For Ni3Si (Cu3Au type), the aim is an in-plane stress of −10.5 GPa, within 1.0 GPa, by adjusting the biaxial strain in the (110) plane. Each run is calculated with AM05 in SIESTA. Calculations are available only at -2, -1, +1 and +2 %.

The first run, at +2 %, gives 9.2 GPa. Since more stretching needs more tensile stress and the present value is too high, +1 % is the natural next setting. It yields 4.5 GPa. A straight line through the last two runs reaches the target at about −2.2 %. The nearest available setting, −2 %, gives −9.8 GPa. The target of −10.5 GPa is met at −2 %, where the value is −9.8 GPa.